### The biaxial strain in the (10-10) plane at which SiSn7 (P3m1) attains a prescribed volume per atom

Calculations with PBE, carried out in CP2K 2026.2, are used to find the biaxial strain in the (10-10) plane at which SiSn7 (P3m1) has a volume per atom of 35.628 Å³, to within 0.060 Å³. At settings other than -0.75, 0, +0.75 and +1.5 %, no runs could be done.

Starting at 0 %, one obtains 34.841 Å³. It is known that stretching a crystal usually gives it more volume. With the current value too low, the search therefore moves to +0.75 %, where the result is 35.209 Å³. A linear estimate from the last two results places the target near +1.60 %. The run is made at +1.5 %, the closest available setting, and yields 35.590 Å³. This lies within the tolerance, and the search ends after three runs.